At which strain along a shortest lattice vector under uniaxial stress does MoS2 (single layer) have a band gap of 1.406 eV, within 0.020 eV? Calculations with LDA in GPAW provide the answer. The atomic positions and cell shapes had already been relaxed with PBE before the present calculations. The calculations can only be run at the following settings: -2, -1, 0, +1 and +2 %.

The first run, at 0 %, gives 1.575 eV. Too high, then. To learn which way to go, a second run is made at +1 %, and it gives 1.487 eV. Drawing a straight line through the last two results, we expect the target near +1.9 %. We run the closest available setting, +2 %, and obtain 1.408 eV. This agrees with the target within the tolerance, which concludes the search.